Which of 9 crystals that contain aluminium has a minimum direct gap of 1.51 eV, within 0.10 eV? Calculations in VASP with r2SCAN+rVV10 answer this, one candidate after another. Before these calculations, the structures were relaxed with another method. That method was PBEsol. We know the mean atomic mass of each candidate in advance. The table shows these values.

| candidate | structure | mean atomic mass (u) |
|---|---|---|
| ScAlN2 | R-3m | 24.99 |
| Al3Ga2InSb6 | Cm | 88.81 |
| MgAl4CdO8 | F-43m | 26.62 |
| GaAlN2 | P4/mmm | 31.18 |
| AlIn2As3 | Imm2 | 80.23 |
| La3ScAl2O9 | Cmmm | 43.98 |
| TaAlO4 | Cmmm | 45.32 |
| Al5GaP6 | Pm | 32.54 |
| TaAl3O7 | C222_1 | 33.99 |

We use a rule from earlier results for crystals that contain aluminium. In these crystals, the minimum direct gap mostly falls as the mean atomic mass rises. So a higher mean atomic mass points to a smaller minimum direct gap.

We start with Al3Ga2InSb6. The calculation gives 0.75 eV.

Since the result is too low, the next candidate has a lower mean atomic mass. It is AlIn2As3, whose mean atomic mass is 80.23 u. The calculation gives 0.82 eV.

The value lies below the target. So the next candidate should have a lower mean atomic mass. We take TaAlO4, whose mean atomic mass is 45.32 u. The result is 2.33 eV.

The search ends here without a match. The results so far, together with the rule that guided the search, place the wanted mean atomic mass between 45.32 u and 80.23 u. None of the untried candidates has a mean atomic mass in that range. The closest result was that of AlIn2As3, at 0.82 eV.